# Search among crystals of space group R3m that contain nitrogen for a given estimated Vickers hardness

Target: an estimated Vickers hardness of 20.9 GPa, within 0.5 GPa, among 11 crystals of space group R3m that contain nitrogen. Each candidate is calculated in turn with PBEsol in VASP 6.6.1.

The candidates and their bulk modulus, taken from earlier calculations:

```
candidate,bulk modulus (GPa)
In2PN,86.32
AlN,202.24
AlGa3P3N,100.03
GeSn2N4,187.67
GaAlN2,195.37
AlGaB2N4,251.52
Ge2SnN4,205.39
GaInN2,153.77
Ga3In2N5,159.79
InAlN2,161.90
GaBN2,245.64
```

Earlier results for crystals of space group R3m that contain nitrogen show that those with a higher bulk modulus mostly have a higher estimated Vickers hardness. This was used to guide the choice. For Ga3In2N5, taken first, the estimated Vickers hardness is 11.1 GPa. Below target, so the next candidate has a higher bulk modulus: AlGaB2N4 at 251.52 GPa, giving 20.6 GPa. This crystal meets the target. The search was completed in two runs.